Finding a crystal with a given volume per atom among crystals that contain strontium

We look for a crystal with a volume per atom of 23.413 Å³, allowing 0.500 Å³. There are 12 candidates, all crystals that contain strontium. The calculations use PBE+D3(BJ) in VASP 6.6.1, one candidate at a time.

Each candidate's mean atomic mass is known in advance. It is given below.

```
candidate	mean atomic mass (u)
SrHfTe6 (Amm2)	129
Sr3Co2Cl2O5 (I4/mmm)	44
Sr2ZrGeO6 (Pmm2)	44
SrMgO2 (P4/mmm)	36
Sr2CaPbO (P4/mmm)	88
SrN2 (I4/mmm)	39
SrZrI2O2 (P4mm)	77
Sr3MgO4 (Pm-3m)	44
SrCa2PbO (P4/mmm)	78
SrSbSe2F (P4/nmm)	77
SrHg2SnO5 (P3m1)	76
SrGe2 (CdI2 type)	78
```

We choose by mean atomic mass. For crystals that contain strontium, a higher mean atomic mass has mostly gone with a larger volume per atom.

First candidate: SrMgO2. Result: 13.963 Å³.

That is too low. So a crystal with a higher mean atomic mass is next: SrCa2PbO, with 78 u. It gives 23.967 Å³.

Linear estimate for the mean atomic mass: about 76 u. Nearest remaining candidate: SrHg2SnO5, with 76 u. Result: 14.148 Å³.

This is too low, so we need a higher mean atomic mass. SrZrI2O2 has 77 u. Its result is 23.142 Å³.

This crystal fits. The search stops here.